Target density for Hg2GeSe4 (I-4): a search over share of Hg replaced by Mg

Using SIESTA with optB88-vdW, the search determines the share of Hg replaced by Mg at which the density of Hg2GeSe4 (I-4) equals 5.332 g/cm³, within a tolerance of 0.100 g/cm³. No runs can be made between the listed settings, which are 0, 25, 50, 75 and 100 %.

Starting at 0 %, the workflow obtains 6.663 g/cm³.

With the starting setting at the edge of what is available and its result above the target, the search can only proceed in one direction. It moves to 50 %, where the calculation returns 5.281 g/cm³.

Since the result falls inside the tolerance, the search is complete after two runs.